To find the share of Ni replaced by Co that gives MnFe2Ni5Pd4 (Pmm2) a lattice parameter b of 3.7214 Å (within 0.0006 Å), we ran a series of PET-OMat-S calculations in UPET. Keep in mind that the calculations are available at 0, 5, 10 and 20 % and at no other settings.

We start at 5 %. This gives 3.7178 Å.

Too low. One run is not enough to know which way to go, so the next run is at 0 %. It gives 3.7213 Å. This is acceptably close to the target of 3.7214 Å, so the search is complete.